# Solution: choosing among crystals that contain aluminium by minimum direct gap

The task is to find, among 10 crystals that contain aluminium, a crystal whose minimum direct gap is 3.2 eV to within 0.1 eV. The minimum direct gap is computed with r2SCAN in VASP, one crystal after another. Each crystal structure was first relaxed with PBEsol, and the calculations started from these geometries. As a guide we use the mean atomic mass, known for all candidates and listed below.

```
candidate           mean atomic mass (u)
YAlN2 (Pm)                         35.98
AlIn2BN4 (Cm)                      40.43
Al3In2As5 (I-4m2)                  68.52
AlIn2SbAs2 (Imm2)                  88.04
AlGaIn3P5 (Imm2)                   59.60
BaZrAl2O6 (P4/mmm)                 37.85
MgAlGa3CdO8 (R3m)                  35.78
YbYAl2O6 (P-3m1)                   41.19
AlGaTe3 (Cm)                       95.90
Al2InP3 (Imm2)                     43.62
```

Earlier results for crystals that contain aluminium show that those with a higher mean atomic mass mostly have a smaller minimum direct gap. We use this to decide which candidate to try next.

1. For AlGaIn3P5, the first crystal we calculate, the minimum direct gap is 1.6 eV.
2. As the value falls short of the target, the next candidate is chosen with a lower mean atomic mass. This is MgAlGa3CdO8 (35.78 u), which yields 3.2 eV.

This crystal matches the target of 3.2 eV, and the search ends after two runs.